The aim is to find the biaxial strain in the (0001) plane at which AlInO3 (P6_3/mmc) has a mean nearest-neighbour distance of 1.9402 Å, within 0.0003 Å. Each run is a PBEsol calculation in the unnamed plane-wave code. The search is limited to the settings -2, -1, 0, +1 and +2 %, since runs are possible there and nowhere else.

The first setting is 0 %, and it gives 1.9397 Å.

So far the result is too low. It is known that stretching a crystal usually moves its atoms apart. This points to +1 % as the next setting, which gives 1.9410 Å. Among the available settings, none hits the target. The results for 0 % and +1 % bracket 1.9402 Å, and these two settings are neighbours. The better of them is 0 %, with 1.9397 Å. By linear interpolation, the target would be reached at roughly +0.4 %.